Screening crystals that contain gallium for a chosen band gap

The task is to find which of 13 crystals that contain gallium has a band gap of 1.721 eV, within 0.100 eV. The band gap is calculated for one candidate at a time, with vdW-DF-cx in SIESTA. The crystal structures had been relaxed with PBEsol before these calculations.

The mean atomic mass is known for all candidates. The table lists it.

```
candidate     structure  mean atomic mass (u)
AlGaIn2SbAs3       Pmm2                  84.1
GaAlN2            I-42d                  31.2
GaCoCuRu           P4mm                  73.3
GaAlAs2           I-42d                  61.6
AlGa3O6              R3                  33.2
Ga2CoO4          spinel                  37.5
ScGaN2            Fd-3m                  35.7
GaInO3              R3c                  46.5
Mn2GaInNi4         R-3m                  66.1
Al2Ga3SbAs4         R3m                  68.5
Al2Ga2SbAs3          Pm                  67.5
CsGaSe3          P2_1/c                  87.9
Ga4InSb4P           R3m                  91.2
```

For crystals that contain gallium, earlier results link mean atomic mass and band gap. A higher value of one mostly comes with a lower value of the other. The choice of candidates follows this.

Candidate 1 is GaAlN2, with a band gap of 3.041 eV. This is above the target. The next crystal is GaAlAs2, whose mean atomic mass of 61.6 u is higher. It gives 1.319 eV. This is below the target. The next crystal is GaInO3, whose mean atomic mass of 46.5 u is lower. It gives 1.680 eV. The tolerance is met. The search ends after three runs.